We want to find which of 12 crystals of space group C2/m that contain palladium has a Fermi velocity of 2.737 ×10⁵ m/s, within 0.200 ×10⁵ m/s. We calculate the Fermi velocity for one candidate at a time with PBE in the unnamed plane-wave code. From earlier calculations, I already know the mean nearest-neighbour distance of every candidate:

| candidate | mean nearest-neighbour distance (Å) |
|---|---|
| FePd | 2.5540 |
| AgAuPd2 | 2.8477 |
| CoPd | 2.5393 |
| NiPd | 2.5481 |
| Mg2PdPt | 2.7231 |
| MnPd | 2.6638 |
| In2PdPt | 2.8208 |
| CoNi2Pd | 2.5153 |
| Cd2PdPt | 2.8301 |
| Hg2PdPt | 2.8223 |
| CuAgPd2 | 2.7087 |
| AgHgPd2 | 2.8497 |

The choice follows a trend from earlier results. In crystals of space group C2/m that contain palladium, the Fermi velocity is mostly higher when the mean nearest-neighbour distance is larger.

Our first calculation treats Mg2PdPt and gives a Fermi velocity of 7.272 ×10⁵ m/s. Because the result is too high, we move to a smaller mean nearest-neighbour distance and choose CoNi2Pd (2.5153 Å). Its result is 2.559 ×10⁵ m/s. The search stops here, after two runs, because this crystal meets the target closely enough.